Finding a crystal with a given transverse speed of sound among crystals that contain aluminium

The target is a transverse speed of sound of 1.61 km/s, with a tolerance of 0.10 km/s. There are 12 crystals that contain aluminium to choose from. We calculate them one at a time, with MACE-MPA-0 in MACE 0.3.16. The table below lists the mean atomic mass of every candidate. These values are already known.

```
candidate     structure  mean atomic mass (u)
Al5GaN6            P31m                    24
AlGaIn2Se6        P-6m2                    80
Al2CuAg            Pmm2                    56
AlGa2Cu3O6         C2/m                    38
AlInAg2Te4       P222_1                   108
ScAlInN3           P3m1                    38
AlRuBi2O6            R3                    64
Al2CoRh          P4/mmm                    54
Al6NiPt2Ru3        Cmmm                    76
Ti3Al2MoN2         P3m1                    40
Al3Rh        Cu3Au type                    46
ScAl2GaN4          P3m1                    28
```

Earlier results for crystals that contain aluminium show a trend. Those with a higher mean atomic mass mostly have a lower transverse speed of sound. We use this to guide our choice.

First we calculate ScAlInN3. The result is 4.36 km/s.

The result is above what we want. We turn to AlGaIn2Se6, which has a higher mean atomic mass of 80 u. Its calculation gives 1.61 km/s.

That is a match. The crystal meets the target of 1.61 km/s, and the search ends after two runs.